This section locates, by r2SCAN calculations in GPAW 26.7.0, the thickness of a film with (111) faces for which the ionisation energy of Ba2Si (antifluorite) equals 1.959 eV within 0.009 eV. Calculations are available only at 4.6, 9.3, 13.9 and 18.5 Å.

The calculation at 4.6 Å, the starting point, gives 2.111 eV. At the extreme setting the first result was too high, which leaves settings on one side only. The next run, at 9.3 Å, gave 2.012 eV. The change went the right way but fell short. Continuing to 13.9 Å gives 1.965 eV. The target of 1.959 eV is thus met within the tolerance, and the search stops here.